### Picking one of the crystals that contain cadmium by its volume per atom

We search 9 crystals that contain cadmium for a volume per atom of 31.170 Å³, allowing a deviation of 0.400 Å³. The calculations, one candidate at a time, use WC in SIESTA 5.4.2.

Below you find the mean atomic mass of each candidate, taken as known before the search starts.

```
candidate         mean atomic mass (u)
ZnCd5Te6 (P31m)                  116.1
ZnCdSn2O6 (R3)                    51.1
Cd2GeSnAs4 (I-4)                  89.5
Cd3PbTe4 (P-43m)                 131.9
CdHgTeSe (R3m)                   129.9
ZnCd5Se6 (R3)                     91.8
MgCd3Te4 (Amm2)                  109.0
GaCd2CuSe4 (Cm)                   84.2
CaCd2 (Imma)                      88.3
```

For crystals that contain cadmium, earlier results suggest that a higher mean atomic mass mostly goes with a larger volume per atom. This trend helps us decide which candidate to try next. The calculation for CaCd2, our first candidate, yields 25.006 Å³. That falls short of the target, so we move to MgCd3Te4, which has a higher mean atomic mass of 109.0 u. The calculation gives 34.287 Å³. The result lies above the target. Following the rule of thumb, we pick a crystal whose mean atomic mass is lower, namely ZnCd5Se6 (91.8 u), and obtain 27.434 Å³. We were looking for a crystal that meets the target of 31.170 Å³, and three runs have not produced one. Following the rule that guided the search and taking the results so far into account, such a crystal would need a mean atomic mass somewhere between 91.8 u and 109.0 u. None of the candidates still untried lies in that range, so the search closes here, with the 34.287 Å³ of MgCd3Te4 as the closest result.